Identifying a crystal with a prescribed maximum zone-centre phonon frequency without LO shift among crystals of space group R3m that contain oxygen

We searched among 12 crystals of space group R3m that contain oxygen for one with a maximum zone-centre phonon frequency without LO shift of 645.42 cm⁻¹, within 10.00 cm⁻¹, calculating the maximum zone-centre phonon frequency without LO shift with SevenNet-l3i5+D3(BJ) in SevenNet for one candidate at a time.

Values of the volume per atom for all candidates are available from earlier calculations and are listed below.

```
candidate  volume per atom (Å³)
MgZn3CdO5                 12.91
ScZnInO4                  12.84
AlInO3                    11.07
Sc2O3                     12.29
ScInCdO4                  13.96
Ga2O3                     10.44
BaPbSO                    24.46
ZnGaTlO4                  12.57
ZnSnO3                    12.10
ZnAlTlO4                  12.03
BaSrSO                    23.89
CeZrS2O2                  19.16
```

For crystals of space group R3m that contain oxygen, a larger volume per atom has mostly been found alongside a lower maximum zone-centre phonon frequency without LO shift in earlier results, which informed the order in which candidates were examined.

The initial calculation, for ScZnInO4, gives 602.33 cm⁻¹.

The value falls short of the target, and we therefore selected Ga2O3, whose volume per atom of 10.44 Å³ is smaller. Its calculation gives 685.17 cm⁻¹.

Going by a linear estimate through the last two results, the target lies at a volume per atom near 11.59 Å³. Among the remaining crystals, ZnAlTlO4 is closest with 12.03 Å³, and it gives 632.35 cm⁻¹.

This is below the target, so we turned to a crystal with a smaller volume per atom, namely AlInO3 (11.07 Å³), which gives 643.40 cm⁻¹.

With agreement within the tolerance, this crystal is the one sought, found after four runs.